## The volume per atom of YZn (CsCl type) as a function of pressure

Using PBEsol in VASP 6.6.1, we search for the pressure that gives YZn (CsCl type) a volume per atom of 21.2 Å³, within 0.1 Å³. The settings available for the runs were 0, 0.5, 1 and 2 GPa, and no others.

At 0 GPa, the first calculation gives 21.8 Å³.
The value so far is too high. Since pressure lowers the volume per atom, the next setting should lie on the side that corrects this, so we try 1 GPa, which gives 21.5 Å³.
A linear estimate from the last two runs puts the target near 2.00 GPa, so we run at 2 GPa, the closest setting available, and get 21.2 Å³.
The result is within the tolerance, so the search is complete after three runs in total.

All of the runs described above are gathered in the table that follows, in the order they were made.

| pressure (GPa) | volume per atom (Å³) |
|---|---|
| 0 | 21.8 |
| 1 | 21.5 |
| 2 | 21.2 |